For Zn4SeS3 (Cm), the ionisation energy depends on the thickness of a film with (010) faces. Runs with LDA in CP2K find the thickness of a film with (010) faces that gives 6.26 eV, within 0.01 eV. These calculations start from structures relaxed with another method, PBEsol. Only the settings 3.8, 5.8, 7.7 and 9.6 Å can be computed.

The search starts at 5.8 Å. The result is 6.18 eV.

This is too low. The direction is not yet known, so a second run is made at 7.7 Å. It gives 6.12 eV.

The direction was wrong. The next run is at 3.8 Å. Result: 6.26 eV.

The result is close enough to the target. No further run is needed.